Goal: find a crystal among 10 crystals of space group Pm-3m with a linear thermal expansion coefficient at 300 K of 39 ×10⁻⁶/K ± 1 ×10⁻⁶/K. Each candidate gets its own PET-OMAD-S run in UPET. From earlier calculations, the bulk modulus of each candidate is already known:

| candidate | bulk modulus (GPa) |
|---|---|
| CaMg3O4 | 142 |
| CaB6 | 142 |
| Ti3TaC4 | 259 |
| ScZr3N4 | 237 |
| Ba4Te3Se | 32 |
| Ti3InN | 147 |
| Cs3RbBr4 | 12 |
| Ti4C3N | 262 |
| InNi3N | 194 |
| HfTi3N4 | 247 |

Earlier results for crystals of space group Pm-3m show that those with a higher bulk modulus mostly have a smaller linear thermal expansion coefficient at 300 K. That guides which candidate to try.

Candidate 1 is Ti3TaC4, with a linear thermal expansion coefficient at 300 K of 7 ×10⁻⁶/K.

That's too low, so next is a crystal with a lower bulk modulus: Cs3RbBr4, at 12 GPa. It gives 39 ×10⁻⁶/K.

So this crystal is the one, and no further candidates need checking.